Using VASP with PBE, we change the thickness of a film with (110) faces for GaAs (zinc blende) until its ionisation energy lies within 0.006 eV of 4.914 eV. Runs can be done only at 6.1, 10.2, 14.2 and 18.3 Å.

A first calculation at 6.1 Å yields 5.005 eV.

The first run used an end setting of the range and its result was too high, so only settings on one side remain. The next is 10.2 Å, which gives 4.917 eV. That meets the target 4.914 eV within the tolerance. Search complete after two runs.